### Selecting among crystals that contain cadmium by bulk modulus

Which of 13 crystals that contain cadmium has a bulk modulus of 47.99 GPa, within 4.00 GPa? The bulk modulus is calculated with SevenNet-0 in SevenNet, one candidate at a time. Below is the formation energy of each candidate, taken from earlier calculations.

| candidate | formation energy (eV/atom) |
|---|---|
| MgZn5Cd2Se8 (P3m1) | -0.75 |
| Mg2Zn2CdO5 (Imm2) | -1.84 |
| Cd2Pd (I4/mcm) | -0.32 |
| MgZn3Cd2O6 (C2) | -1.50 |
| Cd2SbBr (P3m1) | -0.38 |
| La2CdS4 (spinel) | -1.66 |
| GaCdCuS3 (Cc) | -0.58 |
| CdSnO3 (R32) | -1.43 |
| ZnCd3Te4 (P-43m) | -0.48 |
| Mg4Cd3O7 (Imm2) | -1.94 |
| MgZn4CdO6 (R3) | -1.59 |
| Mg3Zn2CdO6 (Cm) | -1.98 |
| CsCdBr3 (cubic perovskite) | -1.36 |

Among crystals that contain cadmium, a higher formation energy has mostly gone with a lower bulk modulus in earlier results. The search uses this to pick the next candidate.

The first candidate is Mg3Zn2CdO6, with a bulk modulus of 115.12 GPa.

Since the value is above the target, MgZn5Cd2Se8 is chosen for its higher formation energy of -0.75 eV/atom. Its result is 50.76 GPa.

This is the crystal that was looked for, and the search ends.